We look for the strain along [100] under uniaxial stress at which Ga2SbAs (Pmc2_1) has a uniaxial stress of 0.480 GPa, within 0.100 GPa, using SevenNet-0+D3(BJ) calculations in SevenNet. Calculations are available only at the following settings: -2, -1, +1 and +2 %.

The search begins at −1 %, with a result of −0.528 GPa. The value so far is too low. Since more stretching needs more tensile stress, the next run moves to +2 %, which gives 0.993 GPa. The linear estimate from the last two runs is about +1.0 %. We take +1 %, the nearest setting available, and obtain 0.511 GPa. The result is close enough to the target of 0.480 GPa, and the search stops here.